A crystal with a volume per atom of 25.14 Å³, to within 0.50 Å³, is to be found among 9 crystals that contain potassium. Each candidate is calculated in turn with PBE+D3(BJ) in GPAW.

For all candidates, the mean atomic mass is known beforehand. The values are listed below.

```
candidate      structure  mean atomic mass (u)
KI             rock salt                 83.00
KBi2         cubic Laves                152.35
K5CuSb2             R-3m                 62.82
K2CaH2I2          P4/mmm                 53.44
KGaSeS              P3m1                 54.96
K2Pb3C3O9F2     P6_3/mmc                 48.31
K2CaH2Br2         P4/mmm                 40.01
RbKSn2O3            R-3m                 58.57
K2Na3CuSb2           R3m                 56.78
```

The choice was guided by earlier results for crystals that contain potassium, in which the volume per atom is mostly larger where the mean atomic mass is higher.

K2Pb3C3O9F2 is calculated first. A volume per atom of 15.03 Å³ is obtained. The last value lies below the target. Moving to a higher mean atomic mass, KI (83.00 u) is calculated, and 42.93 Å³ is obtained. The straight line through the two latest results indicates a mean atomic mass of about 60.88 u. Among those left, K5CuSb2, at 62.82 u, is nearest. It yields 34.31 Å³. A crystal with a lower mean atomic mass is required, as the last value is too high. K2CaH2I2, whose mean atomic mass is 53.44 u, yields 31.59 Å³. Outcome of the search: no match found. The interval from 48.31 u to 53.44 u in mean atomic mass was pointed to by the data and by the selection rule, and no untried candidate is located there. The closest value, 31.59 Å³, belongs to K2CaH2I2.